The lattice parameter a of NbFeSe4 (P2/m) should come to 5.70 Å, give or take 0.01 Å. We vary the pressure and compute the lattice parameter a with rev-vdW-DF2 in VASP 6.6.1. We can only run the calculations at 0, 1, 2 and 3 GPa.

Starting at 0 GPa yields 5.73 Å. The value so far is too high. Since pressure usually shortens the lattice parameters, the next setting is 2 GPa. It gives 5.68 Å. A straight line through the last two runs reaches the target near 1.2 GPa. The closest available setting is 1 GPa, which gives 5.70 Å. That is close enough to 5.70 Å. The search stops after three runs.